Here is how I looked for the thickness of a film with (11-20) faces that brings the ionisation energy of InAlSb2 (R3m) to 4.962 eV, within 0.020 eV. All runs used HSE06@PBE in GPAW 26.7.0. These calculations start from structures that had already been relaxed with r2SCAN. The setup allows runs at 4.5, 6.7, 9 and 11.2 Å, but not at any other setting.

Starting at 9 Å, the calculation gave 5.007 eV.

The value was above the target, so I added a run at 4.5 Å to see the direction. That gave 5.293 eV.

That went the wrong way, so I tried 11.2 Å, on the other side. It gave 4.965 eV.

Since that falls inside the tolerance, no further runs were needed. In total it took three runs.